**Adjustment of biaxial strain in the (010) plane to reach the required density of TaGaO4 (Cmc2_1)**

Calculations with PET-OMat-S in UPET were run to find the biaxial strain in the (010) plane that brought the density of TaGaO4 (Cmc2_1) to 6.85 g/cm³ within 0.01 g/cm³. The calculations could be set up at -2, -1, 0, +1 and +2 % and at no other settings.

The first run, at 0 %, gave 6.71 g/cm³. Because stretching a crystal usually lowers its density, and because the value so far was too low, the search continued with -1 %. This run gave 6.78 g/cm³.

The last two runs, joined by a straight line, indicated about -2.0 %. At -2 %, the closest available, the result was 6.85 g/cm³. That value lay within the tolerance, and the search was closed.